A search among crystals of space group P6_3/mmc for a prescribed density

Which of 13 crystals of space group P6_3/mmc has a density of 3.67 g/cm³, within 0.20 g/cm³? The candidates are calculated one by one with PET-OMat-S+D3(BJ) in UPET. The mean atomic mass of each candidate is already known and is listed below.

| candidate | mean atomic mass (u) |
|---|---|
| GeC | 42 |
| CoAgO2 | 50 |
| CaReH9 | 21 |
| CsF | 76 |
| MoSe2 | 85 |
| SnC | 65 |
| SiC | 20 |
| ScGaO3 | 33 |
| NaCl | 29 |
| InBiO2 | 89 |
| CsHgSb | 152 |
| BaMnO3 | 48 |
| LiNbO2 | 33 |

The choice is guided by earlier results for crystals of space group P6_3/mmc, in which those with a higher mean atomic mass mostly also have a higher density. The first candidate is CsHgSb, whose density comes out as 6.26 g/cm³. The result lies above the target. Moving to a lower mean atomic mass, the next candidate is InBiO2, at 89 u, and it gives 7.76 g/cm³. Contrary to expectation from the rule of thumb, the result for InBiO2 moved away from the target. The mean atomic mass is thus only a partial guide, and the search goes on. With the value too high, SiC is chosen next for its lower mean atomic mass of 20 u. Its result is 2.21 g/cm³. A straight line through the last two results puts the target at a mean atomic mass of about 38 u. GeC comes nearest among those left, at 42 u. It gives 3.84 g/cm³. This identifies the crystal sought, after four runs.